### FeCo (CsCl type): mean nearest-neighbour distance controlled by thickness of a film with (110) faces

This entry determines the thickness of a film with (110) faces at which the mean nearest-neighbour distance of FeCo (CsCl type) reaches 2.427 Å, within 0.001 Å, using EAM calculations in LAMMPS. Runs exist for 4, 7.9, 11.9 and 15.8 Å only.

The search begins at 15.8 Å, with a result of 2.441 Å. Too high a value at the very first setting, which lies at one end of the range, leaves settings on one side only. Of these, 11.9 Å is tried next and gives 2.437 Å. The direction was right but the step too small. At 7.9 Å, further on, the result is 2.432 Å. A further step in the same direction, to 4 Å, returns 2.427 Å. The search is complete after four runs, since the result lies within the tolerance.